### Which of the crystals of space group P4mm has the wanted minimum optical phonon frequency

Using VASP with PBEsol, we calculate the minimum optical phonon frequency of 13 crystals of space group P4mm one at a time, until one reaches 94.24 cm⁻¹ within 3.00 cm⁻¹.

For reference, we list the bulk modulus of each candidate. These values come from earlier calculations.

| candidate | bulk modulus (GPa) |
|---|---|
| TiAlCoRh | 202 |
| Al3CoNiRu | 192 |
| Li2Ag2TeSe | 43 |
| TiTaCuRu | 210 |
| Cu2Ag2TeSe | 85 |
| NbW2Mo | 276 |
| Al3PtRhRu | 214 |
| NaLiCu2Se2 | 37 |
| Zr2Nb2CN | 196 |
| Ca2ZrTiO6 | 109 |
| NaTi2BiO6 | 81 |
| BaTaNO2 | 150 |
| MnCdCoSi | 154 |

To choose among the candidates, we use a trend seen in earlier results for crystals of space group P4mm: those with a higher bulk modulus mostly show a higher minimum optical phonon frequency.

1. We begin with Li2Ag2TeSe, which gives 58.63 cm⁻¹.
2. That lies below the target, so we look for a higher bulk modulus. The choice is Ca2ZrTiO6, whose bulk modulus is 109 GPa, and the result is 92.92 cm⁻¹.

This crystal is the one we were looking for, so the search ends here.